Calculations with CP2K at the PBE level are used to find the biaxial strain in the (100) plane at which TaInO4 (Cmmm) has a strain normal to the plane of -0.7 % ± 0.1 %. Runs exist for -2, -1, +1 and +2 % only. Other settings are not covered.

Starting value: 0.4 % at -1 %. Value so far: too high. Physically, a crystal that is stretched in a plane usually gets thinner across it. The search therefore moves to +2 %, with the result -0.7 %. This is within the tolerance, and the search ends.